Question: what biaxial strain in its plane gives WMo3Se7S (single layer) a band gap of 1.198 eV, within 0.010 eV? Runs at several settings with PBE+SOC in GPAW 26.7.0 answer it. Before these calculations, the structures had been relaxed with r2SCAN. The available settings are -2, -1, 0, +1 and +2 %. Runs at other values are not possible.

We start at 0 % and obtain 1.281 eV. Too high. One run alone does not tell which way to move, so a second run follows at +1 %, giving 1.192 eV. Since this lies within the tolerance, the setting is accepted and the search ends.